Calculations with VASP at the revTPSS level were carried out candidate by candidate to find which of 15 crystals of two elements has a density of 3.312 g/cm³ within 0.300 g/cm³.

For every candidate, the mean atomic mass was available beforehand and is given below.

```
candidate     structure  mean atomic mass (u)
SiC              P6_3mc                 20.05
Ni3Pt              P2/m                 92.79
RuB4               Pnnm                 28.86
InRh          CsCl type                108.86
ZrTe            WC type                109.41
Al2W       antifluorite                 79.27
CrB            I4_1/amd                 31.40
NiSi2          fluorite                 38.29
AlRu          CsCl type                 64.03
AgSn               R-3m                113.29
P2C                Pa-3                 24.65
MgTe           wurtzite                 75.95
AlSb          rock salt                 74.37
Al2Ru              Fddd                 51.68
LaCd          CsCl type                125.66
```

Since earlier results for crystals of two elements show that a higher mean atomic mass mostly goes with a higher density, the candidates are chosen with this in mind.

For the first candidate, RuB4, the calculation gives 5.913 g/cm³.

The value lies above the target, and the next candidate, SiC, has a lower mean atomic mass of 20.05 u. It yields 3.221 g/cm³.

This matches the target of 3.312 g/cm³ within the tolerance, so this crystal is the one in question.